Screening crystals of space group C2/m that contain platinum by mean nearest-neighbour distance

Among 9 crystals of space group C2/m that contain platinum, which one reaches a mean nearest-neighbour distance of 2.606 Å, within 0.020 Å? We calculate the mean nearest-neighbour distance with PBE in VASP 6.6.1, candidate by candidate.

For each candidate, the mean atomic mass is already known:

<table>
<tr><th>candidate</th><th>mean atomic mass (u)</th></tr>
<tr><td>Rb4PdPtC4</td><td>69.14</td></tr>
<tr><td>Fe3NiAg2Pt6</td><td>134.37</td></tr>
<tr><td>Zn2NiPt3</td><td>129.12</td></tr>
<tr><td>FeCuPt2O4</td><td>71.69</td></tr>
<tr><td>Hg2PdPt</td><td>175.67</td></tr>
<tr><td>Ni3Pt</td><td>92.79</td></tr>
<tr><td>Ni3Pt2</td><td>113.25</td></tr>
<tr><td>Pt3Te2Se4</td><td>128.48</td></tr>
<tr><td>PdPtTe4</td><td>135.32</td></tr>
</table>

Earlier results on crystals of space group C2/m that contain platinum help here. Where the mean atomic mass is higher, the mean nearest-neighbour distance is mostly larger. The next candidate is chosen on this basis.

We start with Pt3Te2Se4. The result is 2.573 Å. Below the target, so we move to a higher mean atomic mass. PdPtTe4 (135.32 u) yields 2.723 Å. The linear estimate from the last two results is a mean atomic mass of about 129.98 u. Among the remaining candidates, Zn2NiPt3 is nearest, with 129.12 u. The result is 2.652 Å. The search ends here without a match. From the results so far and the rule that guided the search, the wanted crystal should have a mean atomic mass between 128.48 u and 129.12 u. None of the untried candidates has a mean atomic mass in that range. The closest result was that of Pt3Te2Se4, at 2.573 Å.